## Target bulk modulus within crystals of four elements: candidate search

Among 8 crystals of four elements, one with a bulk modulus of 53.2 GPa within 0.8 GPa is searched for. Each candidate is calculated in turn with Stillinger-Weber using LAMMPS.

For each candidate, the mean nearest-neighbour distance from previous calculations is shown in the table below.

| candidate | mean nearest-neighbour distance (Å) |
|---|---|
| Zn5TeSeS3 (C222_1) | 2.410 |
| Cd2Hg2Te3S (Pm) | 2.669 |
| ZnCdHgSe3 (P3m1) | 2.534 |
| CdHg4Te4Se (I-4) | 2.724 |
| Hg4TeSeS2 (Pmm2) | 2.589 |
| ZnCdHg4S6 (Cm) | 2.457 |
| ZnCd4Te4Se (R3m) | 2.696 |
| Hg6Te2SeS3 (P3m1) | 2.593 |

For crystals of four elements, earlier calculations indicate that the bulk modulus is mostly lower where the mean nearest-neighbour distance is larger. Candidates are selected with this in mind.

The search starts with CdHg4Te4Se, for which 44.0 GPa is obtained. Too low. A smaller mean nearest-neighbour distance is chosen next, that of Cd2Hg2Te3S (2.669 Å), which yields 47.6 GPa. A straight line through the last two results puts the target at a mean nearest-neighbour distance of about 2.583 Å. Hg4TeSeS2 comes nearest among those left (2.589 Å) and gives 55.6 GPa. The linear estimate based on the last two results is a mean nearest-neighbour distance of 2.613 Å. Hg6Te2SeS3, with 2.593 Å, is the closest candidate left, and 52.9 GPa is obtained. The search among the crystals ends here, since this one fulfils the condition.